### Finding the right biaxial strain in the (0001) plane for a target band gap of SrZrN2 (R-3m)

We want to find the biaxial strain in the (0001) plane at which SrZrN2 (R-3m) has a band gap of 0.36 eV, to within 0.01 eV. The calculations use WC in GPAW. The geometries come from an earlier relaxation with HSE06. Only the settings 0, +1.2, +2.4 and +3.6 % can actually be computed here.

Starting at 0 %, we obtain 0.24 eV.

We started at the edge of the range and landed too low. From here the search can only go one way, so we try +2.4 %. This gives 0.36 eV. This is within the tolerance, and no further runs are needed.